Goal: find among 10 crystals that contain nitrogen a crystal whose Debye temperature is 929.08 K, within 20.00 K. Each candidate was calculated separately with PBE in VASP 6.6.1.

Each candidate's mean atomic mass was available before the search:

```
candidate        mean atomic mass (u)
Si3N4 (P6_3/m)                   20.0
ZrTi2N3 (Immm)                   38.2
Y2InN3 (P-3m1)                   55.8
B4PN3 (P-43m)                    14.5
TaNbN2 (Pmm2)                    75.5
Sc4InN5 (I4/m)                   36.5
Sc2InN3 (Immm)                   41.1
Zr5SiN8 (F-43m)                  42.6
CaMgZnN2 (P2/c)                  31.6
PrN (rock salt)                  77.5
```

Earlier results for crystals that contain nitrogen showed that those with a higher mean atomic mass mostly have a lower Debye temperature. This guided the choice of candidates.

For ZrTi2N3, the first candidate, the result was 779.32 K. The result fell short of the target, so we went to CaMgZnN2, whose mean atomic mass of 31.6 u is lower. It gave 602.70 K. The result of CaMgZnN2 moved away from the target despite its mean atomic mass, so the rule of thumb did not hold here. We continued. Since the result was too low, we chose B4PN3, with a lower mean atomic mass (14.5 u). Its result was 1500.67 K. The last two results, on a straight line, pointed to a mean atomic mass of about 25.4 u. Among those left, Si3N4 (20.0 u) was nearest. Its result was 936.18 K. That matched the target of 929.08 K, and no further crystals were checked.